# Finding a target band gap among crystals that contain carbon

Sought here is a crystal among 14 crystals that contain carbon with a band gap of 8.5 eV, within 0.3 eV. Values come from r2SCAN0 in VASP, one candidate at a time. Prior to these calculations, PBEsol was used to relax the structures.

Each candidate's mean atomic mass is known in advance and listed below.

| candidate | mean atomic mass (u) |
|---|---|
| HfC (zinc blende) | 95.25 |
| TiSi3C4 (P3m1) | 22.52 |
| CdCN2 (R-3m) | 38.11 |
| TiSiC2 (R3m) | 24.99 |
| ZrC (zinc blende) | 51.62 |
| SiGeSnC3 (Cm) | 42.58 |
| Si2SnC3 (P3m1) | 35.15 |
| Ge2SnC3 (P3m1) | 50.00 |
| CaCN2 (R-3m) | 20.03 |
| Si2CO6 (C2) | 18.24 |
| TiCO4 (F-43m) | 20.65 |
| SnC (zinc blende) | 65.36 |
| SiCO4 (I4_1md) | 17.35 |
| ZrSiC2 (R3m) | 35.83 |

Among crystals that contain carbon, earlier results show that a higher mean atomic mass mostly goes with a smaller band gap, and the choice follows this. Starting with SnC gives 2.5 eV. Below target, so the search moves to a lower mean atomic mass: SiCO4 at 17.35 u gives 8.3 eV. The search ends here, after two runs: this crystal meets the target, 8.5 eV.